Finding the share of Al replaced by Ge that gives TaNbAl6 (C2/m) a target lattice parameter a

The task is to find the share of Al replaced by Ge at which the lattice parameter a of TaNbAl6 (C2/m) reaches 9.435 Å, within 0.002 Å. Each run is a PBE calculation in VASP. Runs are available only at the following settings: 0, 2.78, 5.56 and 8.33 %.

At 8.33 %, the first run yields 9.454 Å.

With the first run at an end of the range and its value too high, only one direction is left to explore. The workflow continues with 2.78 %: 9.435 Å. With this result inside the tolerance, the workflow finishes after two runs.